Calculations with SCAN in VASP are used to find the strain along [110] under uniaxial stress that brings the minimum direct gap of ScPb2SbO6 (P4/mmm) to 2.53 eV, within 0.01 eV. All structures come from an earlier relaxation with PBEsol. Calculations are available only at the following settings: -3, -2, -1 and 0 %.

The run at 0 % comes first and gives 2.58 eV.
A value that is too high at an extreme setting leaves one direction open. The search moves to −1 %, which gives 2.53 eV.
With this value inside the tolerance, the search is complete after two runs.